## Searching crystals that contain silicon for one with the wanted band gap

Among 12 crystals that contain silicon, the aim was to find one whose band gap is 1.868 eV, give or take 0.200 eV. Each candidate was calculated in turn with HSE06, using VASP 6.6.1. These calculations start from structures relaxed earlier with r2SCAN.

The table below lists each candidate together with its mean atomic mass, known beforehand.

| candidate | structure | mean atomic mass (u) |
|---|---|---|
| Si3CN4 | Pm | 19.0 |
| SiGe | NiAs type | 50.4 |
| LaTaSiGeO8 | I-4m2 | 45.7 |
| CdCu2SiSe4 | I-42m | 72.9 |
| BaSi2 | CdI2 type | 64.5 |
| MgZnSiGeP4 | I-4 | 39.3 |
| Si3Sn | Fmm2 | 50.7 |
| SiN | Pnnm | 21.0 |
| Ca3SiO | Imma | 32.9 |
| SiGeO4 | P-6m2 | 27.5 |
| Zn4SiSn3P8 | C2 | 55.8 |
| TaWSiC | R3m | 101.2 |

For crystals that contain silicon, previous results suggest that where the mean atomic mass is higher, the band gap is mostly smaller. I let that guide the search.

SiGeO4 was calculated first and gave a band gap of 6.207 eV. With the result too high, I turned to CdCu2SiSe4, which has a higher mean atomic mass (72.9 u), and obtained 1.533 eV. A straight line through the last two results puts the target at a mean atomic mass of about 69.6 u. Of those left, BaSi2 comes nearest with 64.5 u, and it gave 0.000 eV. BaSi2 went the wrong way, contrary to the rule of thumb, which shows that the mean atomic mass is not the whole story. Being below the target, this pointed towards a lower mean atomic mass, so I took MgZnSiGeP4 next, with a mean atomic mass of 39.3 u, and got 2.090 eV. Going by a straight line through the last two results, the target should lie at a mean atomic mass near 42.0 u. I chose LaTaSiGeO8 (45.7 u), the closest of those not yet tried, and got 4.618 eV. So LaTaSiGeO8 broke the rule of thumb by moving away from the target, and the mean atomic mass isn't all that matters. The search carries on from here. Since the result is above the target, I picked Zn4SiSn3P8, whose mean atomic mass is higher, at 55.8 u. It came out at 1.933 eV. This crystal fits the target, so no further candidates needed checking.